We used the unnamed code with PBE+D3(BJ) to work out which share of S replaced by Se gave PtTeS (P-3m1) a volume per atom of 20.932 Å³, allowing 0.080 Å³ either way. Only the settings 0, 16.7, 50, 83.3 and 100 % are admissible for the calculations.

The first run, at 16.7 %, gave 20.446 Å³.

That was too low, and from one run we could not tell which way to move, so we ran a second one at 50 %. It gave 20.961 Å³.

This result was close enough to the target of 20.932 Å³, and the search ended after two runs.